Which of 9 crystals that contain cadmium has a band gap of 0.352 eV, within 0.080 eV? I calculated the band gap with PBE in FLEUR, one candidate at a time. I used crystal structures that had already been relaxed with PBEsol.

Each candidate's mean atomic mass was available before the search:

\begin{tabular}{lrr}
\hline
candidate & structure & mean atomic mass (u) \\
\hline
Zr2AlIn2CdNi4 & Amm2 & 78.63 \\
MgCdS2 & P3m1 & 50.21 \\
In2CdSnSb4 & Cm & 118.47 \\
ZnCd2Se3 & I-4m2 & 87.85 \\
BaCdPb2 & Amm2 & 166.03 \\
CdHgTeSe & P4/mmm & 129.89 \\
Cd3Sb2 & Pn-3m & 116.15 \\
BeCd2HgTe4 & Pmm2 & 118.10 \\
ZrCdO3 & R32 & 50.33 \\
\hline
\end{tabular}

To pick the next candidate, I leaned on a pattern seen in earlier results for crystals that contain cadmium: where the mean atomic mass is higher, the band gap is mostly smaller.

The first candidate is CdHgTeSe, and its band gap comes out as 0.000 eV. That is too low, so next comes a crystal with a lower mean atomic mass: BeCd2HgTe4, with 118.10 u. It gives 0.664 eV. A linear estimate points to a mean atomic mass of roughly 123.64 u. Among the remaining crystals, In2CdSnSb4 is closest at 118.47 u, and its result is 0.000 eV. The window I ended up with runs from 118.10 u to 118.47 u. That is where the mean atomic mass of the crystal I wanted ought to fall, given the rule I followed and the numbers from three runs. But none of the candidates I had yet to try has a mean atomic mass inside it. The closest was BeCd2HgTe4, at 0.664 eV.